We searched for the biaxial strain in the (001) plane that brings the volume per atom of FeB (Pnma) to 7.64 Å³ within 0.01 Å³, calculating each setting with PBEsol in VASP. The available runs are restricted to -1.5, -1, -0.5 and 0 %, and intermediate settings were not computed.

We started at 0 %, which gives 7.73 Å³. So far the result is too high. Because stretching a crystal usually gives it more volume, the search continued with −1 % and obtained 7.64 Å³. That is close enough to the target, 7.64 Å³, and the search stops here after two runs.